The aim is to find the biaxial strain in the (001) plane at which the mean nearest-neighbour distance of SrTiO3 (I4/mcm) comes to 2.1066 Å, within 0.0020 Å. Calculations with PET-OMat-S in UPET are used for this. The runs are restricted to the settings -1.5, -0.75, 0, +0.75 and +1.5 %. Intermediate values cannot be computed.

The search begins at 0 %, with a result of 2.1123 Å. It is known that stretching a crystal usually moves its atoms apart. With the current value too high, this points to -1.5 % as the next setting, which gives 2.0951 Å. Drawing a straight line through the last two results places the target at about -0.50 %. The run is made at -0.75 %, the nearest setting, and gives 2.1034 Å. The settings -0.75 % and 0 % are adjacent, and the target, 2.1066 Å, falls between their results. Neither lies within the tolerance, so the search ends without a match. The nearest result is that of -0.75 %, 2.1034 Å. Linear interpolation places the target at about -0.48 %.